Which of the 8 crystals that contain sulfur has a density of 5.6 g/cm³, to within 0.1 g/cm³? Calculations with PBEsol+U in VASP answer this, taking one candidate at a time.

The mean atomic mass of each candidate is already known and is listed below.

```json
[
  {"candidate": "VAlS3", "structure": "R32", "mean atomic mass (u)": 34.8},
  {"candidate": "AlCuS2", "structure": "I-42d", "mean atomic mass (u)": 38.7},
  {"candidate": "Li2ZnSiSe2S2", "structure": "C2", "mean atomic mass (u)": 41.2},
  {"candidate": "GaCuSeS", "structure": "Cc", "mean atomic mass (u)": 61.1},
  {"candidate": "Sn2TeS", "structure": "P4/mmm", "mean atomic mass (u)": 99.3},
  {"candidate": "CaSO4", "structure": "F-43m", "mean atomic mass (u)": 22.7},
  {"candidate": "AlGaCu2S4", "structure": "I-4", "mean atomic mass (u)": 44.0},
  {"candidate": "HgSO4", "structure": "F-43m", "mean atomic mass (u)": 49.4}
]
```

Among crystals that contain sulfur, a higher mean atomic mass has in earlier results mostly gone with a higher density. The choice of candidates follows this rule.

The first run, on Li2ZnSiSe2S2, yields 3.4 g/cm³. Too low. Next: GaCuSeS, with a higher mean atomic mass (61.1 u). Result: 5.1 g/cm³. Since the value lies below the target, Sn2TeS is chosen for its higher mean atomic mass of 99.3 u. It yields 6.0 g/cm³. The closest result, 6.0 g/cm³, belongs to Sn2TeS. According to the results and the rule that guided the search, the wanted crystal should have a mean atomic mass of at least 61.1 u and at most 99.3 u. Since no untried candidate lies in this range, the search ends here, after three runs.